Using r2SCAN in the unnamed code, we look through 12 crystals of space group R-3m that contain fluorine one by one for a band gap of 2.214 eV, within 0.100 eV. Earlier calculations provide the formation energy for every candidate, shown here.

| candidate | formation energy (eV/atom) |
|---|---|
| CaReF6 | -2.9678 |
| RePbF6 | -2.4308 |
| La2YH6F3 | -1.8170 |
| Cs2NaCoF6 | -2.7675 |
| Ba2CuO2F | -2.5776 |
| SrReF6 | -3.0677 |
| LaOF | -4.1603 |
| BaSrMn2F12 | -3.3580 |
| BaNiF6 | -2.7768 |
| Cs2LiCoF6 | -2.7586 |
| SrNiF6 | -2.7451 |
| BaReF6 | -3.1172 |

Previous results for crystals of space group R-3m that contain fluorine point to a trend: a higher formation energy mostly comes with a smaller band gap. The search follows this trend.

1. We start with SrNiF6, which gives 2.102 eV.
2. The value falls short of the target, which points to a lower formation energy. The next candidate is BaNiF6, with -2.7768 eV/atom, giving 2.201 eV.

This is the crystal in question, found after two runs.